## Progress on screening crystals of space group P3m1 by minimum direct gap

This search goes through 17 crystals of space group P3m1 looking for a minimum direct gap of 1.92 eV, within 0.10 eV. We run PBE in SIESTA on one candidate at a time.

The table below collects the formation energy of each candidate, taken from earlier calculations.

| candidate | formation energy (eV/atom) |
|---|---|
| Al5GaN6 | -1.3739 |
| Mg2TeS | -1.0983 |
| Al3As2P | -0.5430 |
| ScIn3N4 | -0.5130 |
| LiGaO2 | -1.8461 |
| Al2InB3N6 | -0.7035 |
| Zn3HgSe4 | -0.5588 |
| ScAl2InN4 | -1.1395 |
| Zn3HgSeS3 | -0.6399 |
| ZrHfSiO6 | -2.7666 |
| La5YO9 | -3.4912 |
| ScB3N4 | -0.9859 |
| Li2CuBr2Cl | -1.3439 |
| SrGaSnH | -0.5198 |
| AlB5N6 | -1.2218 |
| Zn3HgS4 | -0.7734 |
| Ga5In3P8 | -0.3088 |

For crystals of space group P3m1, past results suggest that a smaller minimum direct gap usually comes with a higher formation energy. We pick candidates with that in mind.

1. The first candidate is Zn3HgS4, and it gives 1.00 eV.
2. To bring the value up to the target, we chose a crystal with a lower formation energy, namely Al5GaN6 at -1.3739 eV/atom. The result is 3.44 eV.
3. Drawing a straight line through the two latest results, the target should sit at a formation energy of roughly -0.9998 eV/atom. Among those left, ScB3N4 is nearest at -0.9859 eV/atom. Its result is 1.92 eV.

That matches the target of 1.92 eV, so this crystal is our answer and the search is done.